In this section, 8 crystals that contain gallium were searched for one with a minimum direct gap of 2.31 eV to within 0.08 eV. The runs were made one after another with r2SCAN+rVV10 in the unnamed code. The calculations started from structures that had already been relaxed with r2SCAN.

The table below lists the mean atomic mass of the candidates, which was known before the search began.

```
candidate,mean atomic mass (u)
AlGa4N5,38
Al2Ga3P5,42
AlGa4Sb5,91
AlGa4As5,68
Al2Ga3Sb5,87
AlGa4P5,46
Al2Ga3N5,33
AlGa2InSb4,96
```

Earlier results for crystals that contain gallium had shown that those with a higher mean atomic mass mostly had a smaller minimum direct gap, and this guided the choice. For AlGa2InSb4, the first candidate, the minimum direct gap was 0.23 eV. The value lay below the target. The next candidate therefore had a lower mean atomic mass: Al2Ga3P5, with 42 u, which gave 2.29 eV. It was thus the crystal that had been looked for, with a result matching the target of 2.31 eV.